Task: find which of 13 crystals of three elements has an effective hole mass of 2.32 mₑ, within 0.09 mₑ. Effective hole mass is calculated one candidate at a time with PBEsol+D3 in SIESTA 5.4.2. Structural relaxation was done separately, with PBE, before these runs.

Earlier calculations provide the following minimum direct gaps for the candidates.

```
candidate	minimum direct gap (eV)
SrCO3 (Pnma)	4.520
Mg4Zn3O7 (R3m)	2.260
Al3Ga2Sb5 (Cm)	0.581
Zn6SeS5 (P3m1)	1.623
Si3Ge2O10 (C2)	4.567
Mg6SeS5 (P3m1)	2.654
MgSiN2 (Pna2_1)	4.413
BaCO3 (Pnma)	4.274
AlGa3P4 (Amm2)	1.563
Mg3CdO4 (P3m1)	1.095
Cd6SeS5 (P3m1)	0.752
Sr6GaN5 (P6_3/mcm)	0.536
Zn5Te2S3 (R3m)	0.348
```

Among crystals of three elements, a larger minimum direct gap has mostly gone with a larger effective hole mass in earlier results. The search uses this to choose candidates.

1. The search starts with Zn5Te2S3: effective hole mass is 0.23 mₑ.
2. BaCO3 follows, chosen for its larger minimum direct gap of 4.274 eV. Result: 2.29 mₑ.

The result lies within the tolerance, so the search stops at this crystal.